### The effective hole mass of crystals that contain zirconium and the choice of a crystal

The search covers 12 crystals that contain zirconium, with an effective hole mass of 0.38 mₑ, within 0.07 mₑ, as the aim. One candidate at a time is calculated with PBE in VASP. The following table gives, for each candidate, the band gap obtained in earlier calculations.

```
candidate    structure  band gap (eV)
ZrHfSn2O8         C2/m            2.1
LiScZrHfO6         I-4            3.1
ZrHf2GeO8        P-4m2            1.1
ZrHfGe2O8         Cmm2            2.3
ZrTiO4            Cmmm            2.1
ZrTi3O8             Pm            2.8
Zr3HfS8          I-42m            1.0
BaZrAl2S6        I-42m            0.4
ZrSiC2             R3m            1.0
Ba4CaZr5O15       Cmmm            3.1
RbZr2InO6        I-42m            1.7
SrZrHfPbO6         R3m            3.6
```

Among crystals that contain zirconium, a larger band gap has mostly come with a larger effective hole mass in earlier results, which guides the selection.

Starting with LiScZrHfO6, the result is 1.27 mₑ. Since the result is too high, ZrHfGe2O8 is taken next, with its smaller band gap of 2.3 eV. It gives 1.98 mₑ. For ZrHfGe2O8, the result departs from the target despite the rule of thumb. The band gap is evidently not the only factor, and the search proceeds. Since the result lies above the target, the next candidate should have a smaller band gap. The choice is ZrSiC2 (1.0 eV), giving 0.83 mₑ. A straight line through the last two results puts the target at a band gap of about 0.5 eV. Of the crystals left, BaZrAl2S6 comes nearest, at 0.4 eV, and gives 0.39 mₑ. This crystal is therefore the one sought, found after four runs.